Goal: find the biaxial strain in the (001) plane at which the density of LaB6 (Pm-3m) reaches 4.546 g/cm³, within 0.020 g/cm³. Calculations with PBEsol in GPAW 26.7.0 answer this. Calculations are available at -1.5, 0, +1.5 and +3 % and at no other settings.

A first calculation at 0 % yields 4.807 g/cm³.

Stretching a crystal usually lowers its density. With the current value too high, that points to +3 %, which gives 4.546 g/cm³.

Close enough to 4.546 g/cm³, and the search stops here.